r2SCAN calculations in VASP 6.6.1 are used to find the biaxial strain in the (001) plane at which the in-plane stress of KNiF3 (cubic perovskite) equals -3.5 GPa to within 0.3 GPa. Runs are available at -1.5, -0.75, +0.75 and +1.5 % and at no other settings.

Starting at +1.5 %, we get a result of 2.7 GPa. The value obtained so far is too high. Since more stretching needs more tensile stress, the next run uses -0.75 %, which gives -1.6 GPa. Fitting a straight line through the last two runs, we expect the target near -1.74 %. The closest setting available is -1.5 %, and there the result is -3.3 GPa. That is within the tolerance, and the search stops here, after three runs in total.

The table below lists every run described above, in the order in which it was made.

| strain (%) | in-plane stress (GPa) |
|---|---|
| 1.5 | 2.7 |
| -0.75 | -1.6 |
| -1.5 | -3.3 |